Task: find, among 10 films that contain platinum, a crystal whose maximum atomic spin moment is 3.068 μB (tolerance 0.090 μB). Method: WC, program: FLEUR, one candidate per run. The structures used here are those relaxed with PBEsol.

For each candidate, the density of states near the Fermi level is already available from previous calculations:

```
candidate       crystal structure                     film  DOS within 0.2 eV of the Fermi level (states/eV per atom)
FePt(110)                  P4/mmm                    9.5 Å                                                      0.881
Zr3TiZnPt(100)                  –  11 Å, Ti at the surface                                                      1.277
Fe2NiPt(110)                 Pmmm                    4.2 Å                                                      1.154
Fe3Pt(111)             Cu3Au type                    4.2 Å                                                      1.263
Ni5Pd3Pt2(110)                  –   9 Å, Pt at the surface                                                      1.626
FeNiPt2(110)                    –   8 Å, Ni at the surface                                                      0.865
Co3PdPt2(110)                   –  11 Å, Pd at the surface                                                      1.278
VPtSi(110)                      –   8 Å, Si at the surface                                                      0.852
CoPt(110)                       –  11 Å, Pt at the surface                                                      1.262
FeCoPt2(110)                    –   8 Å, Co at the surface                                                      1.079
```

Among films that contain platinum, a higher density of states near the Fermi level has mostly gone with a smaller maximum atomic spin moment in earlier results. The search uses this as a guide.

Fe2NiPt(110) is calculated first and gives 2.927 μB. Too low. Next is a crystal with a lower density of states near the Fermi level, namely FeCoPt2(110) (1.079 states/eV per atom), which gives 2.951 μB. To raise the result, FePt(110) is taken next, with a lower density of states near the Fermi level of 0.881 states/eV per atom. It gives 3.085 μB. The result is within the tolerance, so this is the crystal that was looked for.